### Adjustment of biaxial strain in the (0001) plane to reach a set minimum direct gap for MgCdS2 (R-3m)

For MgCdS2 (R-3m), the biaxial strain in the (0001) plane giving a minimum direct gap of 3.09 eV, to within 0.01 eV, was sought through a series of calculations with TASK in GPAW. The crystal structures had been relaxed beforehand with PBE. Calculations could be carried out only at -1.5, -0.75, 0, +0.75 and +1.5 %.

A first calculation at 0 % yielded 3.05 eV.
With the result too low and no direction yet known, the next run was placed at -1.5 %. It gave 3.13 eV.
A straight line through the last two runs reached the target at about -0.75 %. The nearest available setting, -0.75 %, gave 3.09 eV.
This met the tolerance, and the search stopped after three runs.